A target maximum atomic spin moment among films that contain fluorine

Among 10 films that contain fluorine, one with a maximum atomic spin moment of 2.955 μB is sought, within 0.090 μB. The maximum atomic spin moment comes from PBEsol runs in Quantum ESPRESSO 7.5, one candidate after the other.

The table lists the mean nearest-neighbour distance of each candidate, taken from earlier calculations.

| candidate | crystal structure | film | mean nearest-neighbour distance (Å) |
|---|---|---|---|
| MgFeF4(100) | Cmmm | 10.0 Å | 1.98 |
| Li2CrF6(100) | P4_2/mnm | 9.1 Å | 1.81 |
| BaNiF4(010) | Cmc2_1 | 7.2 Å | 2.08 |
| Li2MnO2F(010) | Cc | 8.7 Å | 1.88 |
| MgCoF4(010) | Cmmm | 6.6 Å | 1.95 |
| CrF2(001) | P2_1/c | 11.8 Å | 1.96 |
| Ba2Mn2Se2OF2(100) | I4/mmm | 4.2 Å | 2.40 |
| K2MnF4(001) | I4/mmm | 13.1 Å | 2.25 |
| NaCoF4(010) | Cmmm | 14.2 Å | 1.96 |
| FeF2(001) | rutile | 5.6 Å | 1.92 |

For films that contain fluorine, earlier results link a larger mean nearest-neighbour distance to a larger maximum atomic spin moment in most cases, which helps pick the next candidate.

The first candidate is CrF2(001), with a maximum atomic spin moment of 3.081 μB.

Too high. Next comes FeF2(001), with a smaller mean nearest-neighbour distance of 1.92 Å. Result: 3.355 μB.

The result for FeF2(001) moved away from the target, against the rule of thumb. So the mean nearest-neighbour distance is not all that counts. The search continues. Since the value is too high, Li2CrF6(100) is tried next for its smaller mean nearest-neighbour distance of 1.81 Å. It gives 1.599 μB.

Linear estimate: a mean nearest-neighbour distance of about 1.89 Å. Nearest remaining candidate: Li2MnO2F(010), at 1.88 Å. Result: 2.971 μB.

A match. Search finished after four runs.